This record asks which of 16 films with (001) faces that contain titanium has a density of states near the Fermi level of 2.21 states/eV per atom, to within 0.04 states/eV per atom. The density of states near the Fermi level is calculated for one candidate at a time with r2SCAN in the unnamed plane-wave code. The table below lists the mean nearest-neighbour distance of each candidate, taken from earlier calculations.

```
candidate,crystal structure,film,mean nearest-neighbour distance (Å)
Ti2MoSi6(001),C222,12.9 Å,2.54
TiAl4Mo(001),C2/m,18.1 Å,2.65
Ti3Ta2Si10(001),–,"11 Å, Ta at the surface",2.54
TiCu(001),–,"12 Å, Ti at the surface",2.58
Ti2CrN3(001),Immm,8.8 Å,2.04
TiNiSi(001),Pnma,13.9 Å,2.38
ZrTiCu(001),–,"11 Å, Ti at the surface",2.70
TiN(001),rock salt,18.9 Å,2.08
ZrTi4N5(001),I4/m,8.6 Å,2.04
Hf2TiC3(001),I4/mmm,13.5 Å,2.19
TiSi(001),Pnma,10.0 Å,2.46
TiCu6Sn(001),–,"10 Å, Ti at the surface",2.53
Ti(001),fcc,6.1 Å,2.79
TiC(001),rock salt,12.9 Å,2.12
Ti2Mo5(001),C2/m,13.9 Å,2.62
TiSe(001),Pnma,12.5 Å,2.54
```

For films with (001) faces that contain titanium, earlier results link a larger mean nearest-neighbour distance to a higher density of states near the Fermi level in most cases, so candidates were chosen with this in mind.

A first calculation for TiSe(001) returns 0.67 states/eV per atom. To bring the value up, a candidate with a larger mean nearest-neighbour distance is needed. ZrTiCu(001), whose mean nearest-neighbour distance is 2.70 Å, gives 0.90 states/eV per atom. With the result too low, the next choice is Ti(001), which has a larger mean nearest-neighbour distance (2.79 Å). The calculation gives 2.20 states/eV per atom. That matches 2.21 states/eV per atom closely enough, so the search stops after three runs.